### Effect of biaxial strain in the (010) plane on the volume per atom of ReMo3S8 (Pmm2)

Target: a volume per atom of 16.87 Å³ for ReMo3S8 (Pmm2), within 0.05 Å³. Setting varied: biaxial strain in the (010) plane. Method: PBE+D3(BJ) in VASP. Values are available at -2, -1, 0, +1 and +2 %. Other settings have no entries.

The first run, at 0 %, gives 17.15 Å³. The last value was too high. It is known that stretching a crystal usually gives it more volume. The next run therefore uses −1 %, and the result is 16.88 Å³. This is within the tolerance. The search ends here.